# Number of layers required for a target minimum direct gap of GeSe (Pnma)

At which number of layers does the minimum direct gap of GeSe (Pnma) reach 0.85 eV, within 0.01 eV? Calculations with LDA in GPAW 26.7.0 with local orbitals answer this. The structures used here are those relaxed with rev-vdW-DF2. Settings other than 1, 2, 3 and 4 layers are not available.

First run: 2 layers, with 0.96 eV. The result exceeds the target, and one run cannot show the way, so a run at 1 layer follows. It yields 1.10 eV.

The last step moved away from the target, so 3 layers, on the other side, comes next: 0.88 eV. The last step fell short in the right direction, so 4 layers, further on, comes next: 0.85 eV. The target 0.85 eV is met within the tolerance, which ends the search after four runs.